### Locating a wanted volume per atom among crystals that contain holmium

Calculations with PBE in VASP search 11 crystals that contain holmium for a volume per atom of 15.97 Å³, within 0.50 Å³, one candidate at a time.

The table below lists the mean atomic mass of each candidate, which is already known.

| candidate | structure | mean atomic mass (u) |
|---|---|---|
| Ho2FeSe4 | spinel | 100 |
| HoCrCoSi2 | Ibam | 66 |
| Ho2Fe4Co13 | R3m | 69 |
| Ho3Co3As5 | C2/m | 95 |
| HoIn2Ni4Ge4 | I-42m | 84 |
| Ho2MnSi3 | P6/mmm | 78 |
| Dy4HoV2B6 | R-3m | 76 |
| HoCoB4 | Pbam | 45 |
| Ho4Mn3B6 | R-3m | 68 |
| HoMn2AsC | Cmcm | 72 |
| Nd4Ho8Co5Bi | Immm | 133 |

For crystals that contain holmium, earlier results link a higher mean atomic mass to a larger volume per atom in most cases, and the search relies on this link.

First in line is Ho2Fe4Co13, with a calculated volume per atom of 12.77 Å³.

Since the value is too low, the search moves to HoIn2Ni4Ge4, whose mean atomic mass is higher at 84 u. Its result is 17.06 Å³.

A straight line through the last two results puts the target at a mean atomic mass of about 80 u. Of the candidates left, Ho2MnSi3 comes nearest with 78 u, and it gives 18.64 Å³.

The calculation for Ho2MnSi3 departs from the target instead of approaching it. Other factors besides the mean atomic mass clearly play a part, and the search proceeds. Since the value is too high, the search moves to HoMn2AsC, whose mean atomic mass is lower at 72 u. Its result is 13.93 Å³.

A linear estimate calls for a mean atomic mass of about 75 u. The nearest candidate still untried is Dy4HoV2B6, at 76 u, and its result is 15.97 Å³.

With this result, the search has found the crystal it looks for.